The question was at which share of Ga replaced by In the mean nearest-neighbour distance of Ga4Sb3P (Amm2) reaches 2.583 Å, to within 0.009 Å. I've tried to answer it with PBEsol calculations in VASP. I should mention that I'm limited to 0, 25, 50, 75 and 100 %, and runs at any other setting aren't possible.

I started at 0 %, which gave 2.507 Å. The opening run took the setting at one limit of the range and fell short. Every remaining candidate therefore lay on one side, and 50 % came next, giving 2.583 Å. That falls within the tolerance, so no further runs were needed.